Searching crystals that contain silicon for a wanted band gap

Here the search runs over crystals, not settings: 16 crystals that contain silicon, each calculated in turn with WC in PySCF, until one has a band gap of 1.698 eV within 0.200 eV. The structures used here come from an earlier relaxation with PBE, a different method.

The mean atomic mass of every candidate is already known:

```
candidate,structure,mean atomic mass (u)
SiGe2Sn,P3m1,73.01
SnSiO4,F-43m,35.13
Ti3Co3SiGe2,P-6,54.86
SiGe,zinc blende,50.36
SiGe2Pb,P-4m2,95.14
Ta2NbSi6,C222,69.26
SiSn,rock salt,73.40
SiGeO4,F-43m,27.45
Si6GeSn,P-42m,44.98
TiSiC2,P6_3mc,24.99
GeSiC2,P-4m2,31.18
SiGe3C4,P-43m,36.75
ZrSiO4,F-43m,30.55
Si2SnO6,C2,30.10
Si3GeC4,P-43m,25.62
SiGe2Pb,P3m1,95.14
```

Earlier results show a rule for crystals that contain silicon: if the mean atomic mass is higher, the band gap is mostly smaller. The choice follows this rule.

We start with Si2SnO6. Its band gap comes out as 3.265 eV. This lies above the target. A crystal with a higher mean atomic mass comes next, namely Ti3Co3SiGe2 (54.86 u), and the result is 0.000 eV. A linear estimate from the last two results points to a mean atomic mass near 41.98 u. The closest remaining candidate is Si6GeSn, at 44.98 u, which gives 0.146 eV. The result is below the target, so we move to a lower mean atomic mass. The crystal ZrSiO4, at 30.55 u, gives 5.163 eV. A straight line through the last two results puts the target at a mean atomic mass of about 40.52 u. Of the crystals left, SiGe3C4 (36.75 u) comes nearest, and it gives 1.768 eV. This crystal meets the target within the tolerance, and the search ends after five runs.